Worked example: finding the number of layers at which WSe2 (P6_3/mmc) reaches a chosen minimum direct gap

Let us find the number of layers at which WSe2 (P6_3/mmc) reaches a minimum direct gap of 1.588 eV, to within 0.002 eV. We try settings one at a time, calculating each with VASP 6.6.1 at the PBE+D3(BJ) level. Only the settings 1, 2, 3 and 4 layers are open to us, so we work with these.

The first run, at 1 layer, gives 1.670 eV. We began at one end of the range and got a value above the target. The search can only continue in one direction now. Trying 3 layers gives 1.594 eV. Since the last change went the right way but not far enough, the next setting is 4 layers. It gives 1.589 eV. The result falls within the tolerance, so the search is finished after three runs.